Search among films that contain chlorine for a given electron affinity

Among 9 films that contain chlorine, one with an electron affinity of 4.10 eV, within 0.10 eV, was sought by calculating candidates in sequence with GPAW 26.7.0 and PBEsol.

The mean nearest-neighbour distance of each candidate is known from earlier calculations and is listed in the following table.

| candidate | crystal structure | film | mean nearest-neighbour distance (Å) |
|---|---|---|---|
| Rb2K3Cl5(010) | C2/m | 10.7 Å | 3.2026 |
| Si2Ge2Cl(010) | – | 13 Å, H-capped, Cl at the surface | 2.2688 |
| Na3Li3I2Cl4(110) | P2/m | 6.9 Å | 2.4839 |
| Rb2TiCl6(111) | Fm-3m | 5.7 Å | 2.5635 |
| Sr3Cl2F4(111) | – | 10 Å, Cl at the surface | 2.5685 |
| Na2BrCl(110) | P4/mmm | 8.7 Å | 2.8314 |
| NaAgBrCl(11-20) | R3m | 6.1 Å | 2.5831 |
| NaLiCl2(110) | P4/mmm | 8.1 Å | 2.5848 |
| RbGeCl3(100) | P2_1/m | 21.9 Å | 2.5221 |

In earlier results for films that contain chlorine, those with a larger mean nearest-neighbour distance mostly had a smaller electron affinity. I relied on this when choosing the next candidate. I began with Rb2TiCl6(111), which gave 4.44 eV. This is too high, so I turned to a crystal with a larger mean nearest-neighbour distance: NaLiCl2(110), whose mean nearest-neighbour distance is 2.5848 Å. It gave 1.41 eV. To bring the value up, I chose Sr3Cl2F4(111), whose mean nearest-neighbour distance is smaller at 2.5685 Å. Its result was 3.26 eV. The results and the search rule place the wanted crystal at a mean nearest-neighbour distance between 2.5635 Å and 2.5685 Å. Because no untried candidate lies in that range, the search ends here after three runs. Of the crystals computed, Rb2TiCl6(111) came nearest, at 4.44 eV.